Finding the share of Al replaced by Ga that gives ZrHf2Al (Pmm2) a target mean nearest-neighbour distance

I look for the share of Al replaced by Ga at which the mean nearest-neighbour distance of ZrHf2Al (Pmm2) comes to 3.0227 Å, within 0.0020 Å, using r2SCAN in VASP 6.6.1. I can give results for 0, 25, 50, 75 and 100 % only, since these are the settings at which runs are possible.

I start at 50 %, which gives 3.0131 Å.

The value is too low. With only one run the direction is unknown, so I try 0 % next, which gives 3.0299 Å.

The last two runs, joined by a straight line, point to about 21 %. I take 25 % as the nearest setting and obtain 3.0188 Å.

The search ends without a match. The target, 3.0227 Å, falls between the results for the neighbouring settings 0 % and 25 %, and neither result is within the tolerance. My best run is 25 %, with 3.0188 Å. A linear estimate between the two gives about 16 %.